Finding the strain along [100] under uniaxial stress at which Al2Ru (Fddd) attains a chosen transverse strain

The aim here is to find at which strain along [100] under uniaxial stress the transverse strain of Al2Ru (Fddd) comes to -0.216 %, within 0.040 %. I answer this with r2SCAN calculations in VASP 6.6.1. Calculations can be carried out only at the following settings: -2, -1, +1 and +2 %.

The initial calculation at -1 % resulted in 0.204 %.

The value obtained so far was too high. Since a crystal that is stretched in one direction usually shrinks across it, I chose +2 % as the next setting, which gave -0.382 %.

A straight line through the last two runs reaches the target at about +1.2 %. The nearest available setting is +1 %, which gave -0.194 %.

This lies within the tolerance around the target of -0.216 %, so I ended the search after three runs.